This section looks for a crystal among 12 films with (100) faces that contain germanium whose ionisation energy is 3.915 eV, within 0.090 eV. Candidates are calculated one after another with LDA in CP2K.

Listed below is the band gap of the candidates, as found in earlier calculations.

\begin{tabular}{lrrr}
\hline
candidate & crystal structure & film & band gap (eV) \\
\hline
Si2Ge2SnC(100) & Imm2 & 3.6 Å & 0.93 \\
SiGe4(100) & C2/m & 5.7 Å, H-capped & 1.69 \\
MgGe3SnO8(100) & – & 10 Å, Sn at the surface & 3.40 \\
Sc2GeTe4(100) & I-4m2 & 5.8 Å & 0.63 \\
Sc2GeTe2Se2(100) & Imm2 & 8.3 Å & 0.39 \\
SiGe5(100) & Imm2 & 4.0 Å, H-capped & 2.15 \\
GeSnTe2(100) & – & 12 Å, Sn at the surface & 0.27 \\
SiGeO4(100) & P-42\_1m & 4.3 Å & 3.38 \\
GeSn(100) & Pmma & 4.3 Å, H-capped & 1.58 \\
Si3Ge(100) & Pmn2\_1 & 5.8 Å, H-capped & 1.47 \\
SiGe(100) & Iba2 & 10.2 Å, H-capped & 0.22 \\
Sc2GeTe3Se(100) & Imm2 & 8.6 Å & 0.31 \\
\hline
\end{tabular}

The choice of candidates follows a pattern seen in earlier results for films with (100) faces that contain germanium: a larger band gap mostly comes with a higher ionisation energy.

The first candidate is Si2Ge2SnC(100), and its ionisation energy comes out as 4.990 eV.

That is too high, so a crystal with a smaller band gap comes next: SiGe(100), with 0.22 eV. It gives 3.887 eV.

This is the crystal that was looked for, so the search ends here.